## Which of the crystals that contain sulfur has the wanted maximum zone-centre phonon frequency without LO shift

The task: among 10 crystals that contain sulfur, find one with a maximum zone-centre phonon frequency without LO shift of 514.56 cm⁻¹, give or take 10.00 cm⁻¹. Each candidate is calculated separately with LDA, using the unnamed code.

Each candidate's mean atomic mass is known in advance and listed here.

```
candidate           mean atomic mass (u)
BiPS4 (I-4)                        61.37
Cr2S3 (R-3)                        40.03
Hg8Te2Se3S3 (P3m1)                137.06
AlCuS2 (P6_3/mmc)                  38.66
In2GeS (R3m)                       83.58
GaIn3S4 (I-42m)                    67.80
Cd6TeSe3S2 (P3m1)                  91.92
Hg6TeSe3S2 (P3m1)                 136.01
Hg3TeS2 (I4/mmm)                  132.25
FeRuS4 (P2/m)                      47.53
```

For crystals that contain sulfur, earlier results show the mean atomic mass and the maximum zone-centre phonon frequency without LO shift mostly moving in opposite directions, so a higher mean atomic mass suggests a lower maximum zone-centre phonon frequency without LO shift. That guides our choice.

We start with FeRuS4, which gives 492.31 cm⁻¹. Since the result is too low, Cr2S3 comes next. Its mean atomic mass of 40.03 u is lower. The calculation gives 382.76 cm⁻¹. The value for Cr2S3 went the wrong way. This shows that the mean atomic mass is only a rough guide. Being below the target, the result points to a lower mean atomic mass. For AlCuS2 (mean atomic mass 38.66 u), the calculation gave 507.98 cm⁻¹. So this crystal is the one we were looking for.